For HfTiO4 (I4_1md), we search for the biaxial strain in the (001) plane that gives a volume per atom of 11.178 Å³ within 0.020 Å³. The runs use LDA in SIESTA 5.4.2. Calculations are available only at 0, +0.75, +1.5 and +2.25 %.

The first run, at 0 %, gives 11.077 Å³. The value so far is too low. Since stretching a crystal usually gives it more volume, the next run uses +1.5 %. It gives 11.310 Å³. A linear estimate from the last two runs gives about +0.65 %. We run at +0.75 %, the closest setting, and obtain 11.192 Å³. It matches the target of 11.178 Å³ within the tolerance. No further runs are needed.